## Locating a crystal with a specified Debye temperature among crystals of space group P-43m

Target: a Debye temperature of 205 K, within 20 K, among 12 crystals of space group P-43m. Candidates are calculated sequentially with PBEsol in Quantum ESPRESSO. Each candidate's volume per atom has already been calculated. The values are summarised in the table below.

```
candidate    volume per atom (Å³)
GaAl3As4                   22.854
Ga4As3P                    22.004
Ga3BP4                     17.640
B4PN3                       7.274
Al3BP4                     17.966
Zn3HgTe4                   29.499
Hg4TeSe3                   30.331
Hg3PbTe4                   37.634
CaZn3O4                    12.914
Sc4Ni3PdSb4                18.918
In3BP4                     21.130
Cu4I3Cl                    24.147
```

The choice of candidate is guided by earlier results for crystals of space group P-43m: in these, the volume per atom and Debye temperature mostly move in opposite directions, so a larger volume per atom points to a lower Debye temperature.

For the first candidate, In3BP4, the result is 353 K. The result lies above the target. We therefore move to a larger volume per atom and try Cu4I3Cl (24.147 Å³), which gives 189 K. As this falls within the tolerance, the search ends with this crystal after two runs.